Sequential HSE06@PBE calculations in GPAW 26.7.0 are used to identify, among 12 crystals that contain lead, a crystal with a minimum direct gap of 4.9 eV within 0.2 eV. Input structures were relaxed with PBE in a separate step.

Prior values of mean atomic mass for every candidate are given in the table below.

```
candidate     structure  mean atomic mass (u)
BaSrSnPbO6          I-4                  64.7
PbBrCl           P4/nmm                 107.5
Sr2HfPbO6          Pmm2                  65.7
Pb2SeS             Pmmn                 131.4
Sr2Hf3PbO9       P4/mmm                  70.8
Sr2MgNb2PbO9      P-3m1                  49.1
Ca3PbF8            Cmmm                  40.0
PbGeO3              R32                  65.6
SnPbTe2          P4/mmm                 145.3
CaSn2PbO6        P4/mmm                  58.1
ZnPb2Cl6         I4/mmm                  76.9
SnPbO2             Imma                  89.5
```

The selection is guided by earlier results for crystals that contain lead: in these, the minimum direct gap mostly falls as the mean atomic mass rises.

Initial candidate: CaSn2PbO6, with 3.9 eV.

The last value lies below the target. Moving to a lower mean atomic mass, Ca3PbF8 (40.0 u) is calculated, and 6.5 eV is obtained.

From a linear fit to the last two results, the target corresponds to a mean atomic mass near 51.1 u. Sr2MgNb2PbO9, at 49.1 u, is calculated next: 4.9 eV.

This crystal is therefore identified as the one sought, and no further candidates are examined.